For K2O (antifluorite), which thickness of a film with (110) faces gives a band gap of 1.703 eV, to within 0.010 eV? Calculations with HSE06, run in VASP, will tell us. The crystal structures had been relaxed with r2SCAN before these calculations were carried out. Calculations can only be run at the following settings: 4.5, 6.7, 9 and 11.2 Å.

A first run at 9 Å yields 1.950 eV. That value is too high, but a single run does not show in which direction to move. A second run at 4.5 Å gives 1.706 eV. As this falls within the tolerance, we stop the search, having made two runs in total.